## Setting the lattice parameter c of CoNi7Si4 (P-3m1) by way of the pressure

At which pressure does the lattice parameter c of CoNi7Si4 (P-3m1) reach 9.655 Å, within 0.020 Å? Calculations with PBE in VASP 6.6.1 should answer this. Only a fixed set of settings can be run here: 0, 5, 10, 15 and 20 GPa.

Run one is at 15 GPa and yields 9.712 Å. So far the result is too high. We know that pressure usually shortens the lattice parameters. That points to 20 GPa, which gives 9.644 Å. That matches 9.655 Å within the tolerance, so no more runs are needed. An interpolation between the runs suggests that 9.655 Å is hit exactly at about 19.19 GPa.